Calculations with PBE in VASP 6.6.1 were used to find at which biaxial strain in the (001) plane the volume per atom of TiV2WN4 (Pmm2) came to 9.57 Å³, within 0.02 Å³. Only -1.6, -0.8, 0, +0.8 and +1.6 % were available as settings for the runs.

A first run was made at 0 %, giving 9.35 Å³.

The last value was too low. The next setting, +0.8 %, was taken from the side indicated by the fact that stretching a crystal usually gives it more volume, and the run gave 9.46 Å³.

From the last two runs, a linear estimate placed the target near +1.60 %. The closest setting that could be used was +1.6 %, where the value was 9.58 Å³.

This met the target within the tolerance. In all, three runs were made.

The runs described above are collected in the table below, in the order in which they were performed.

```
strain (%),volume per atom (Å³)
0,9.35
0.8,9.46
1.6,9.58
```